**Setting the minimum optical phonon frequency of ZnO (wurtzite) by variation of biaxial strain in the (0001) plane**

This entry records a search for the biaxial strain in the (0001) plane at which ZnO (wurtzite) has a minimum optical phonon frequency of 96 cm⁻¹, to within 1 cm⁻¹. All runs use PBEsol in Quantum ESPRESSO 7.5. The accessible settings are limited to -3, -1.5, 0, +1.5 and +3 %, and the answer is therefore confined to these values.

The initial run at −3 % returned 79 cm⁻¹. Because the first run was made at the extreme setting and its result was too low, the search can proceed in one direction only. The run at 0 % followed and gave 88 cm⁻¹. The last two results, joined by a straight line, indicate roughly +2.7 %. At +3 %, the closest setting, the result was 96 cm⁻¹. This result falls within the accepted tolerance around the target of 96 cm⁻¹. No further setting was tested.

For reference, all runs are collected in the following table in chronological order.

```json
[
  {"strain (%)": -3, "min. optical phonon at Γ (cm⁻¹)": 79},
  {"strain (%)": 0, "min. optical phonon at Γ (cm⁻¹)": 88},
  {"strain (%)": 3, "min. optical phonon at Γ (cm⁻¹)": 96}
]
```